The aim was a mean nearest-neighbour distance of 1.924 Å for ScTaO4 (Cmc2_1), within 0.002 Å, by varying the pressure. Calculations used r2SCAN in VASP 6.6.1. Only 0, 5, 10 and 15 GPa are available as settings for the runs.

The run at 0 GPa gives 1.957 Å. It is known that pressure usually brings the atoms closer together. The result so far was too high, so the next setting was 5 GPa. This gave 1.943 Å. A straight line through the last two runs points to about 11.8 GPa. The run at 10 GPa, the nearest setting, gives 1.933 Å. The linear estimate is 14.5 GPa. The nearest setting we can use is 15 GPa. It gives 1.924 Å. This is within the tolerance, and the search ends.

The table below lists all runs in the order in which they were made.

| pressure (GPa) | mean nearest-neighbour distance (Å) |
|---|---|
| 0 | 1.957 |
| 5 | 1.943 |
| 10 | 1.933 |
| 15 | 1.924 |